Step by step: choosing the share of Zn replaced by Cd for a wanted lattice parameter a in ZnO (zinc blende)

Suppose we need the lattice parameter a of ZnO (zinc blende) to be 4.64 Å, to within 0.03 Å. At which share of Zn replaced by Cd does that happen? Calculations with PBE in the unnamed plane-wave code can tell us. You cannot pick any value you like here. Runs are possible at 0, 25, 50, 75 and 100 %, and at no other settings.

The first calculation, at 100 %, gives 5.13 Å. With the first run at the end of the range and its value too high, the settings on one side are all that is left. The run with 75 % gives 5.00 Å.

Next, we draw a straight line through the last two points. It meets the target near 6 %, so we run at 0 %, the closest setting, and get 4.62 Å. This result is close enough to the target of 4.64 Å, and the search stops here after three runs.